Which biaxial strain in the (0001) plane gives Zn6Cd2SeS7 (P3m1) a volume per atom of 21.514 Å³, within 0.040 Å³? Runs with Stillinger-Weber in LAMMPS 22 Jul 2025 settle it. The available settings are -1.6, -0.8, 0, +0.8 and +1.6 %, and no others can be run.

The search starts at 0 %, with a result of 21.317 Å³. So far the result is too low. Because stretching a crystal usually gives it more volume, the search moves to +0.8 %, which gives 21.511 Å³. This meets the target of 21.514 Å³ within the tolerance, and the search ends after two runs.